Selecting from crystals that contain cadmium by band gap

Among 8 crystals that contain cadmium, we look for one with a band gap of 0.996 eV within 0.050 eV, calculating candidates one at a time with PBE in VASP. The structures had been relaxed with PBEsol before these calculations. The known mean atomic mass of the candidates is as follows:

```
candidate	mean atomic mass (u)
Ca3La3Cd2 (R-3m)	95
Y2CdPdSn4 (P4/mmm)	109
Cd2P3I (C2/c)	74
CdSiBi2 (P3m1)	140
Zn3Cd3TeSe3S2 (Cm)	80
Cd2MoC2 (Imm2)	69
Li2CdSiSe4 (I-4)	59
Cd13Fe (C2/m)	108
```

Previous results for crystals that contain cadmium link a higher mean atomic mass mostly to a smaller band gap, and the choice is based on this.

The first candidate, Y2CdPdSn4, gives 0.000 eV.

This is too low, so a crystal with a lower mean atomic mass follows: Cd2P3I (74 u), which gives 1.127 eV.

A linear estimate from the last two results places the target at a mean atomic mass of about 78 u. The closest remaining candidate is Zn3Cd3TeSe3S2, at 80 u, which gives 0.899 eV.

The search stopped without a match. A mean atomic mass between 74 u and 80 u would be expected from the results and the guiding rule, but no candidate left to try falls in that range. The value closest to it was 0.899 eV, obtained for Zn3Cd3TeSe3S2.